# Finding a crystal with a chosen Young's modulus among crystals that contain selenium

Among 13 crystals that contain selenium, we look for a Young's modulus of 50.8 GPa. Anything within 2.0 GPa will do. The Young's modulus comes from PET-MAD-S 1.6+D3(BJ) calculations in UPET, done for one candidate after another.

Each candidate's formation energy is known from earlier calculations. The table lists them.

```
candidate,structure,formation energy (eV/atom)
Mg3Te2Se,I-4m2,-1.1832
AlCuSeS,Cc,-0.8774
Ga2Se5,C2/m,-0.4746
Al2Cu2SeS3,C2,-0.9484
Ga2SeS,P-3m1,-0.7574
GeSnSe2S2,C2/m,-0.3522
Mg2Zn3SeS4,R3m,-1.2673
MgZn4SeS4,R3m,-1.1143
Mo2TeSe2S,R3m,-0.6865
SbAsTe2Se,Cm,-0.1154
Cd3HgSe2S2,Pmm2,-0.6570
BiSb3Te4Se2,Cm,-0.2534
AlGa2InSe4,P3m1,-0.6986
```

We can use a trend seen in crystals that contain selenium. Those with a higher formation energy mostly have a lower Young's modulus.

First up: AlCuSeS. We get a Young's modulus of 82.1 GPa. Since the value exceeds the target, the next candidate should have a higher formation energy. This is BiSb3Te4Se2, at −0.2534 eV/atom, which yields 43.1 GPa. Draw a straight line through the last two results. It puts the target at a formation energy of about −0.3766 eV/atom. Of the candidates left, GeSnSe2S2 comes nearest, at −0.3522 eV/atom. It gives 51.7 GPa. This crystal is the one we were looking for.